The Young's modulus across crystals of space group P2/m: finding a match

In this exercise we look among 12 crystals of space group P2/m for one with a Young's modulus of 468.9 GPa, within 20.0 GPa. The Young's modulus is calculated for one candidate at a time with PET-OMat-S in UPET 0.3.1.

Before starting, we gather the volume per atom of each candidate from earlier calculations in the following table.

```
candidate    volume per atom (Å³)
CaY2Te2Se2                 32.081
MnWB8                       7.946
CoPt2RuSi8                 15.107
MnMoB8                      7.902
WMo3N4                     10.078
MnFe3                      11.190
TaNb4Ru5                   16.101
TiNb3O8                    11.886
Ti3NbAl6Ni2                14.989
FeRuSb4                    21.123
Zr6HfRuN8                  11.780
HfV7N8                      9.204
```

The choice of candidates is guided by earlier results for crystals of space group P2/m, in which a larger volume per atom mostly comes with a lower Young's modulus. As a first candidate we take FeRuSb4, which gives 161.6 GPa. Since we are below the target, the next candidate should have a smaller volume per atom. We choose MnWB8, whose volume per atom is 7.946 Å³, and get 477.0 GPa. This matches the target of 468.9 GPa, so the search stops after two runs.